For SnSiO4 (Cmmm) I look for the pressure at which the lattice parameter c comes to 2.9635 Å, within 0.0010 Å, using PBE calculations in the unnamed code. I can only run the calculation at 0, 2, 4 and 8 GPa, so I will restrict the search to these settings.

At 0 GPa I obtain 2.9759 Å. I have a value that is too high. Because pressure usually shortens the lattice parameters, the next setting to try is 4 GPa, and it yields 2.9635 Å. This is close enough. The answer is 4 GPa, where the value is 2.9635 Å.